# Finding the biaxial strain in the (001) plane at which TiWO4 (Cmmm) has the desired mean nearest-neighbour distance

At what biaxial strain in the (001) plane does the mean nearest-neighbour distance of TiWO4 (Cmmm) reach 1.970 Å, within 0.002 Å? This is determined by calculations with PBEsol in Quantum ESPRESSO 7.5. Only the settings -1.5, -0.75, 0, +0.75 and +1.5 % are available for runs.

A first run is made at −1.5 %. It gives 1.953 Å. It is known that stretching a crystal usually moves its atoms apart. With the current value too low, this points to −0.75 % as the next setting, which gives 1.962 Å. From a straight line through the last two points, about −0.08 % is expected to meet the target. The nearest setting is 0 %, and it gives 1.971 Å. Since this is within the tolerance, the search is closed, having taken three runs in total.